# Determination of the share of Sn replaced by Ge that yields a target volume per atom in YPtSn (half-Heusler)

Using MACE 0.3.16 at the MACE-MPA-0 level, we search for the share of Sn replaced by Ge at which the volume per atom of YPtSn (half-Heusler) equals 24.463 Å³ within 0.100 Å³. Calculations could be carried out only at 0, 25, 50, 75 and 100 %.

The search starts at 50 % and returns 23.785 Å³.

This value is too low, and since a single run does not indicate the direction of change, a second run is made at 0 %. It gives 25.124 Å³.

A linear estimate based on the last two runs places the target near 25 %. The closest available setting is 25 %, which yields 24.471 Å³.

The value thus meets the target of 24.463 Å³ within the stated tolerance, and the search ends here after three runs.